The aim is to find, among 11 crystals of space group P-6m2, a crystal with a Debye temperature of 424.93 K within 10.00 K. Candidates are calculated one after another with MACE-MPA-0 in MACE.

The table lists the mean nearest-neighbour distance of each candidate, taken from earlier calculations.

| candidate | mean nearest-neighbour distance (Å) |
|---|---|
| TaNb3C4 | 2.124 |
| InNi3Bi | 2.542 |
| AlCo2Cu | 2.490 |
| YFeNi3Cu | 2.511 |
| MnCoRh6 | 2.660 |
| Ni3Pd | 2.502 |
| TaVC2 | 2.079 |
| ZrHfN2 | 2.278 |
| Li6CS | 2.195 |
| CdAu2Ru2Ge | 2.664 |
| Nb3CN2 | 2.243 |

Earlier results indicate that, for crystals of space group P-6m2, the Debye temperature is mostly lower where the mean nearest-neighbour distance is larger. The choice of candidates follows this pattern.

1. The first candidate is TaNb3C4, and its Debye temperature comes out as 437.84 K.
2. This is too high, so a crystal with a larger mean nearest-neighbour distance is tried next: Li6CS, whose mean nearest-neighbour distance is 2.195 Å. It gives 524.03 K.
3. The rule of thumb did not hold for Li6CS, whose result lies further from the target. The mean nearest-neighbour distance alone does not decide the outcome, and the search continues. Since the value is too high, we turn to ZrHfN2, with a larger mean nearest-neighbour distance of 2.278 Å. The result is 550.89 K.
4. Contrary to the rule of thumb, ZrHfN2 took the value further from the target. The mean nearest-neighbour distance is clearly not all that counts, and the search continues. To bring the value down, the search moves to a larger mean nearest-neighbour distance. With 2.490 Å, AlCo2Cu is chosen, and it gives 430.91 K.

That matches the target of 424.93 K, so this is the crystal that was sought.